### A crystal with a target formation energy among crystals of space group Pmmm that contain platinum

The aim is to find which of 14 crystals of space group Pmmm that contain platinum has a formation energy of −0.3174 eV/atom, within 0.0200 eV/atom. The formation energy is calculated for one candidate at a time, with PBEsol in the unnamed code. The table below gives the known mean atomic mass for every candidate.

```
candidate	mean atomic mass (u)
MnFe3Co2Pt2	91.3
MnFe2Ni5Pt4	103.4
Fe3CoNi5Pt3	92.1
MnFe3Ni2Pt2	91.3
MnFe3Ni5Pt3	91.8
AgPtW3Mo3	142.8
Co2PtRuSi8	53.2
Fe2Ni4PdPt	81.0
MnFe3Pd2Pt2	103.2
Co3Pt3Mo2	119.2
Fe3Ni5Pt3Ir	103.2
Ta3AgPtW3	174.7
Al6Cu5Pt	56.2
Al4NiPtIrRu	81.9
```

For crystals of space group Pmmm that contain platinum, earlier results link mean atomic mass and formation energy. Those with a higher mean atomic mass mostly have a higher formation energy. This relation guides the choice.

The first candidate, MnFe3Co2Pt2, gives −0.0392 eV/atom. Since the result is too high, Al6Cu5Pt is chosen next for its lower mean atomic mass of 56.2 u. It yields −0.3232 eV/atom. The result meets the target of −0.3174 eV/atom within the tolerance. This crystal is the one sought, and the search ends after two runs.